## A target maximum zone-centre phonon frequency without LO shift among crystals of space group Pmm2

Goal: a maximum zone-centre phonon frequency without LO shift of 352.74 cm⁻¹ (tolerance 10.00 cm⁻¹) among 8 crystals of space group Pmm2. Method: PBEsol in VASP, one candidate per run. Below, each candidate is shown with its mean atomic mass, known in advance.

| candidate | mean atomic mass (u) |
|---|---|
| Mg3AsP | 36 |
| NiRu3 | 90 |
| Ag3Bi | 133 |
| Be3CdTe3Se | 75 |
| ScZrTaV | 92 |
| GaInBiAs | 117 |
| CuAuIBr | 117 |
| ZrTiSn2O6 | 47 |

Earlier results for crystals of space group Pmm2 link the two properties: a higher mean atomic mass mostly means a lower maximum zone-centre phonon frequency without LO shift. I pick the candidate accordingly.

My first calculation was for Ag3Bi. It gave 143.02 cm⁻¹. To bring the value up, I picked ScZrTaV, with a lower mean atomic mass (92 u), and got 262.79 cm⁻¹. The result is below the target. Next came Be3CdTe3Se, with a lower mean atomic mass of 75 u, which gave 514.64 cm⁻¹. Linear estimate: mean atomic mass of about 86 u. Nearest remaining candidate: NiRu3, 90 u. Result: 265.39 cm⁻¹. After four runs, I am ending the search without a match. Based on the results so far and the rule guiding the search, the crystal I am looking for should have a mean atomic mass between 75 u and 90 u, but none of the untried candidates falls in that range. The closest result was that of NiRu3, with 265.39 cm⁻¹.